Search for the thickness of a film with (11-20) faces that yields a specified electron affinity in InAlN2 (P3m1)

The thickness of a film with (11-20) faces at which the electron affinity of InAlN2 (P3m1) reaches 4.005 eV, within 0.008 eV, is determined from calculations with HSE06@PBE in GPAW. The structures used here were obtained from a previous relaxation with PBEsol. Only the settings 5, 6.6, 8.3 and 9.9 Å could be sampled in the runs.

The first calculation, at 6.6 Å, gives 4.027 eV. This value is too high. Since a single run does not show in which direction the setting must be changed, a second calculation is performed at 8.3 Å, which gives 4.025 eV.

Since the last step was in the right direction but insufficient, the setting is moved on to 9.9 Å, giving 4.004 eV. The result therefore agrees with the target of 4.005 eV within the tolerance, so no further runs were made. In total, three runs were required.